We want the strain along [0001] under uniaxial stress at which the mean nearest-neighbour distance of GaInSbP (R3m) comes to 2.4720 Å, give or take 0.0010 Å, and we are finding it with PBEsol in VASP. Runs are only possible at -1.6, -0.8, 0, +0.8 and +1.6 %.

Starting from 0 %, we get 2.4761 Å. So far the result is too high. Since stretching a crystal usually moves its atoms apart, we moved to -1.6 % next, and that gave 2.4670 Å. A straight line through the last two runs reaches the target at about -0.72 %. The nearest setting we can use is -0.8 %, which gives 2.4714 Å. That is within the tolerance, so the search ends here after three runs.